The question is which of 10 crystals that contain scandium has a bulk modulus of 147.20 GPa, within 2.00 GPa. I calculate the bulk modulus with MACE-MPA-0+D3(BJ) in MACE 0.3.16, one candidate at a time.

Earlier calculations give the volume per atom for each candidate, as follows.

| candidate | volume per atom (Å³) |
|---|---|
| Sc2CdO4 (spinel) | 13.0 |
| YSc4N5 (R-3m) | 11.9 |
| LaScAl2O6 (P-3m1) | 11.8 |
| Sc2AlGaO6 (R-3) | 10.2 |
| LaLu5ScAlO12 (Cm) | 13.0 |
| Sc3Ga5N8 (I-4m2) | 12.4 |
| YScAl2N4 (R-3m) | 10.4 |
| LuSc2AlO6 (P-6m2) | 11.9 |
| ScGaIn2O6 (R3) | 11.9 |
| ScInN2 (P3m1) | 14.8 |

Earlier results for crystals that contain scandium show that those with a larger volume per atom mostly have a lower bulk modulus. This relation guides the choice among the candidates. For Sc2AlGaO6, the first candidate, I get 153.54 GPa. Since the result is above the target, I picked a crystal with a larger volume per atom: YScAl2N4, at 10.4 Å³. It gives 224.06 GPa. Contrary to the rule, YScAl2N4 ends up further from the target. Volume per atom does not decide everything, and the search goes on. Since the result is above the target, I picked a crystal with a larger volume per atom: Sc2CdO4, at 13.0 Å³. It gives 144.01 GPa. The value lies below the target, which points to a smaller volume per atom. The next candidate is Sc3Ga5N8, with 12.4 Å³, and it yields 147.92 GPa. That is within tolerance of the target, so this is the crystal the search was for.